Using PET-OMat-S in UPET, the pressure was adjusted from run to run to bring the mean nearest-neighbour distance of SrSnS3 (Amm2) to 2.6442 Å, within 0.0030 Å. The available settings are limited to 0, 1.5, 3 and 4.5 GPa.

Run 1 is at 1.5 GPa and gives 2.6635 Å. The current value is too high, and pressure usually brings the atoms closer together. The search therefore continued with 4.5 GPa, which produced 2.6241 Å. From a linear estimate the target should lie at roughly 3.0 GPa. The run is made at 3 GPa, the closest available setting, and returns 2.6427 Å. The value is accepted, being within the tolerance, and the search ends.